Which of 13 films that contain hafnium comes to an ionisation energy of 7.06 eV, within 0.10 eV? Calculations with PBE in VASP, made one candidate at a time, answer this.

Earlier calculations provide the following values of the band gap for the candidates.

```json
[
  {"candidate": "Y2HfO5(001)", "crystal structure": "Cmcm", "film": "16.3 Å", "band gap (eV)": 3.050},
  {"candidate": "SrHfCO(11-20)", "crystal structure": "R3m", "film": "3.4 Å", "band gap (eV)": 0.616},
  {"candidate": "ZrHfO4(010)", "crystal structure": "Cmmm", "film": "6.9 Å", "band gap (eV)": 3.661},
  {"candidate": "MgHf2O5(010)", "crystal structure": "Cmcm", "film": "10.3 Å", "band gap (eV)": 3.535},
  {"candidate": "Zr3HfO8(001)", "crystal structure": "Immm", "film": "6.9 Å", "band gap (eV)": 3.733},
  {"candidate": "HfVSi4(010)", "crystal structure": "Amm2", "film": "7.1 Å", "band gap (eV)": 0.000},
  {"candidate": "CaHfPN(11-20)", "crystal structure": "R3m", "film": "7.0 Å", "band gap (eV)": 0.915},
  {"candidate": "HfReTe2S2(110)", "crystal structure": "Imm2", "film": "10.5 Å", "band gap (eV)": 0.181},
  {"candidate": "ZrHf3O8(010)", "crystal structure": "Immm", "film": "10.3 Å", "band gap (eV)": 2.589},
  {"candidate": "ZrHf2TiO8(010)", "crystal structure": "Cmm2", "film": "10.2 Å", "band gap (eV)": 1.463},
  {"candidate": "HfTiO4(001)", "crystal structure": "C2/m", "film": "6.5 Å", "band gap (eV)": 3.854},
  {"candidate": "HfC(0001)", "crystal structure": "P6_3/mmc", "film": "4.6 Å", "band gap (eV)": 0.939},
  {"candidate": "ZrHfTi2O8(010)", "crystal structure": "Imm2", "film": "10.1 Å", "band gap (eV)": 1.764}
]
```

Earlier results for films that contain hafnium show that those with a larger band gap mostly have a higher ionisation energy, and I used this to guide the choice.

I began with ZrHf3O8(010), which gave 6.95 eV. With the result too low, a larger band gap was called for, and Y2HfO5(001) (3.050 eV) came next, giving 4.34 eV. Contrary to the rule, Y2HfO5(001) took the value further from the target, which shows that the band gap alone does not decide. As the result was below the target, the next candidate needed a larger band gap. HfTiO4(001), with 3.854 eV, gave 8.57 eV. From the last two results, a linear estimate pointed to a band gap of about 3.567 eV. Among the remaining candidates, MgHf2O5(010) was closest, with 3.535 eV, and its result was 7.08 eV. With this result inside the tolerance, this crystal is the one sought, found after four runs.